To find the crystal among 11 crystals of four elements whose effective hole mass is 2.316 mₑ, within 0.090 mₑ, the candidates were calculated one by one with CP2K 2026.2 at the PBE level. The geometries were not relaxed as part of these calculations, but had been relaxed beforehand with PBEsol.

The following table summarises the band gap of each candidate as known from earlier calculations.

```json
[
  {"candidate": "LiHf2BiO6 (R3)", "band gap (eV)": 3.13},
  {"candidate": "Al2In2S5O (C2)", "band gap (eV)": 0.76},
  {"candidate": "Y4TeSeO4 (Cmmm)", "band gap (eV)": 1.61},
  {"candidate": "YSc2InN4 (I-4m2)", "band gap (eV)": 0.74},
  {"candidate": "Hf2SiSnO8 (Pm)", "band gap (eV)": 2.82},
  {"candidate": "Li2TaNbO6 (Amm2)", "band gap (eV)": 3.41},
  {"candidate": "ZrTiN2O (Cm)", "band gap (eV)": 1.24},
  {"candidate": "AlInCdO4 (R3m)", "band gap (eV)": 1.07},
  {"candidate": "AlGaInSb3 (Cm)", "band gap (eV)": 0.35},
  {"candidate": "Sc3AlInN5 (I4mm)", "band gap (eV)": 0.35},
  {"candidate": "CsLiH2O2 (Pm)", "band gap (eV)": 3.06}
]
```

Since earlier results for crystals of four elements show that a larger band gap generally comes with a larger effective hole mass, this was used as a guide in the search.

The first calculation was done for Al2In2S5O, and the result is 0.512 mₑ.

The value is below the target, so the search moves to a candidate with a larger band gap. This is Hf2SiSnO8, whose band gap is 2.82 eV, and it gives 1.911 mₑ.

The result is too low, which points to a larger band gap. The next candidate is therefore LiHf2BiO6, with a band gap of 3.13 eV, and it gives 2.255 mₑ.

This meets the target of 2.316 mₑ within the tolerance, so the search ends with this crystal after three runs.